Calculations with MACE-MPA-0 in MACE are used to identify which of 11 crystals that contain indium reaches a transverse speed of sound of 3.3 km/s, within 0.1 km/s, by taking the candidates one at a time. The table below lists, for each candidate, the volume per atom obtained in earlier calculations.

```
candidate,structure,volume per atom (Å³)
Al3In2SbAs4,Cm,26.6
AlIn2N3,I-4m2,14.0
Sc8GaInN10,P-1,11.4
AlGa3In2As5P,Cm,25.1
InSb,wurtzite,36.1
GaIn5As3N3,Cm,21.0
In3Te2S,P-3m1,28.3
NaInO,P4/mmm,16.7
In2Fe9GeC3,P-3m1,11.4
AlIn5N6,P31m,15.1
GaInCdS4,P222,25.3
```

The choice of candidates is guided by what earlier results show for crystals that contain indium, namely that those with a larger volume per atom mostly have a lower transverse speed of sound.

1. The first candidate is In3Te2S, and its transverse speed of sound comes out as 1.6 km/s.
2. Being below the target, the result points toward a smaller volume per atom, so we calculate AlIn5N6 (15.1 Å³) and find 3.1 km/s.
3. The linear estimate based on the two most recent results is a volume per atom of about 13.3 Å³. AlIn2N3 comes closest among the remaining crystals, at 14.0 Å³, and gives 3.2 km/s.

Because this result meets the target of 3.3 km/s within the tolerance, this crystal is the one the search was after.